Searching crystals of space group P2_1/m for a given band gap

This search goes through 12 crystals of space group P2_1/m for a band gap of 0.18 eV, within 0.04 eV. PBE+D3(BJ) calculations in GPAW treat one candidate at a time.

Earlier calculations give the formation energy of each candidate:

| candidate | formation energy (eV/atom) |
|---|---|
| MoSnSe4 | -0.3549 |
| TiMoTe4 | -0.4560 |
| TiS3 | -1.1497 |
| ZrHfTeSe3 | -1.2104 |
| HfS3 | -1.3691 |
| Bi2BrClO2 | -1.3397 |
| SbP2 | 0.1348 |
| CuAgI2 | -0.3208 |
| InSbTe2Se | -0.2612 |
| BiSbTe3 | -0.1707 |
| Sn2SeS3 | -0.5055 |
| ZrS3 | -1.4083 |

In earlier results for crystals of space group P2_1/m, formation energy and band gap mostly move in opposite directions. A candidate with a higher formation energy is therefore expected to have a smaller band gap. The search starts with TiS3, which gives 0.23 eV. Since the value is too high, Sn2SeS3 is tried next for its higher formation energy of -0.5055 eV/atom. It gives 0.82 eV. The result of Sn2SeS3 is further from the target, not closer. So more than the formation energy is at work. The search goes on. Since the value is too high, BiSbTe3 is tried next for its higher formation energy of -0.1707 eV/atom. It gives 0.16 eV. That matches 0.18 eV within the tolerance. The search stops after three runs.